In this example we search 8 crystals of space group P2 that contain silicon for one with a density of states near the Fermi level of 0.219 states/eV per atom, within 0.004 states/eV per atom. Each candidate's density of states near the Fermi level is calculated in turn with PBEsol in the unnamed plane-wave code. From earlier calculations we already know the volume per atom of each candidate:

```json
[
  {"candidate": "ZrTiWSi6", "volume per atom (Å³)": 14.4},
  {"candidate": "ZrTaVSi6", "volume per atom (Å³)": 14.3},
  {"candidate": "ZrTaMoSi6", "volume per atom (Å³)": 14.5},
  {"candidate": "ZrTiTaSi6", "volume per atom (Å³)": 14.8},
  {"candidate": "TiNbWSi6", "volume per atom (Å³)": 13.8},
  {"candidate": "TiVWSi6", "volume per atom (Å³)": 13.2},
  {"candidate": "ZrTaNbSi6", "volume per atom (Å³)": 14.9},
  {"candidate": "HfTiWSi6", "volume per atom (Å³)": 14.2}
]
```

A helpful pattern from earlier results on crystals of space group P2 that contain silicon is that a larger volume per atom usually comes with a lower density of states near the Fermi level. We follow it when choosing.

Our first calculation is for ZrTaMoSi6, and it gives 0.288 states/eV per atom.

Since the value is too high, we look for a larger volume per atom. ZrTaNbSi6 has 14.9 Å³, and its result is 0.221 states/eV per atom.

This lies within the tolerance, so we have found our crystal after two runs.